For Ni2PdPtSi4 (Pm), the question is which biaxial strain in the (010) plane gives a mean nearest-neighbour distance of 2.355 Å, with a tolerance of 0.001 Å. The runs use RPBE in SIESTA. Calculations are available only at -3.6, -2.4, -1.2 and 0 %.

The search begins at 0 %, which gives 2.370 Å. The value found up to this point is too high. Stretching a crystal usually moves its atoms apart, so the search moves to -2.4 %, where the result is 2.360 Å.

A linear estimate from the two latest runs gives about -3.6 %. Running at -3.6 %, the closest available setting, yields 2.355 Å. The result is within the tolerance, and with that the search is complete after three runs.

All the runs described above are collected in the following table, in the order they were carried out.

| strain (%) | mean nearest-neighbour distance (Å) |
|---|---|
| 0 | 2.370 |
| -2.4 | 2.360 |
| -3.6 | 2.355 |